### A target density among crystals that contain tin

Among 13 crystals that contain tin, the aim is to find one with a density of 4.384 g/cm³, within 0.100 g/cm³, calculating one candidate at a time with PBE in VASP.

The mean atomic mass is already known for every candidate and is listed below.

| candidate | structure | mean atomic mass (u) |
|---|---|---|
| SnSe | I4mm | 98.8 |
| Ti2SnTe2 | Immm | 93.9 |
| Sn2PbO2 | P4/mmm | 95.3 |
| MnSnS4 | F-43m | 50.3 |
| Sn4AsSe | P4mm | 104.8 |
| Li2Sn | I4_1/amd | 44.2 |
| NbSn2Te3 | P-3m1 | 118.9 |
| MgSnO2 | C2/c | 43.8 |
| SnPb2 | rutile | 177.7 |
| Mo2Sn | I4/mmm | 103.5 |
| Sn3Br | P6/mmm | 109.0 |
| Zr3SnO8 | P1 | 43.4 |
| SnO | P2_1/m | 67.4 |

For crystals that contain tin, earlier results indicate that a higher mean atomic mass usually comes with a higher density. The search uses this as a guide.

A first calculation for SnO yields 5.837 g/cm³.

Too high a result points to a lower mean atomic mass, and MgSnO2, at 43.8 u, is calculated next, yielding 4.444 g/cm³.

Here the tolerance is met, and this crystal is the one that was looked for.